For PdPtIr2Si4 (Pm), the biaxial strain in the (001) plane was varied to bring the strain normal to the plane to −0.64 %, within 0.10 %. Each run was a PBEsol calculation in GPAW 26.7.0. We were able to run the calculations at -1.6, -0.8, +0.8 and +1.6 % and at no other settings.

The first setting tried was −0.8 %, and the result was 0.72 %. At this point the value was too high. From physics, a crystal that is stretched in a plane usually gets thinner across it. Following this, +0.8 % was run next and gave −0.71 %. Since this lay within the tolerance, no further runs were needed, and two runs had been made in total. By interpolating between the runs, I estimated that exactly −0.64 % would be reached at about +0.722 %.